## Biaxial strain in the (001) plane as a handle on the band gap of Sc2TaNbO8 (Pnc2)

In this exercise, the biaxial strain in the (001) plane is varied until the band gap of Sc2TaNbO8 (Pnc2) lies within 0.010 eV of 2.844 eV. The band gap is calculated with PBEsol in CP2K. The crystal structures were relaxed beforehand with r2SCAN, a different method from the one used for these values. Runs can only be set up at the following settings: -1.2, 0, +1.2 and +2.4 %.

We start at +1.2 % and obtain 2.814 eV. With the result below the target and only one run done, the direction is unclear. A run at −1.2 % gives 2.943 eV. With the target between the values at −1.2 % and +1.2 %, a run at 0 %, which lies between them, gives 2.878 eV. No setting meets the tolerance. The target of 2.844 eV lies between the results for 0 % and +1.2 %, two neighbouring settings, but neither is close enough. The closer one is +1.2 %, with 2.814 eV. A straight line between the two results reaches 2.844 eV at about +0.6 %.

For reference, here are the runs just described, listed in the order in which they were done.

| strain (%) | band gap (eV) |
|---|---|
| 1.2 | 2.814 |
| −1.2 | 2.943 |
| 0 | 2.878 |